The question is at which strain along [0001] under uniaxial stress the uniaxial stress of SiGe3 (P-6m2) reaches -2.59 GPa, within 0.50 GPa. Calculations with PBEsol in GPAW answer it. Calculations are available only at -3, -1.5, +1.5 and +3 %, so the answer must be chosen from these settings.

A first calculation at +1.5 % yields 2.27 GPa.

The value so far is too high. Since more stretching needs more tensile stress, the next run uses -1.5 %, which gives -2.46 GPa.

The result is within the tolerance, which ends the search after two runs.